This search targets an in-plane stress of -2.872 GPa, within 0.600 GPa, for CuRh (WC type). The variable is the biaxial strain in the (0001) plane, and CHGNet 0.3.0 calculations in the chgnet package supply each value. We restrict the runs to -2, -1, +1 and +2 %, and no intermediate settings are computed.

The search starts at +1 %, where the result is 2.515 GPa.

The search now has a value that is too high. Because more stretching needs more tensile stress, it turns to -2 %, and this run produces -6.717 GPa.

From the last two runs, a linear estimate gives about -0.8 %. The nearest setting we can use is -1 %, which yields -3.046 GPa.

With this result inside the tolerance, the search concludes.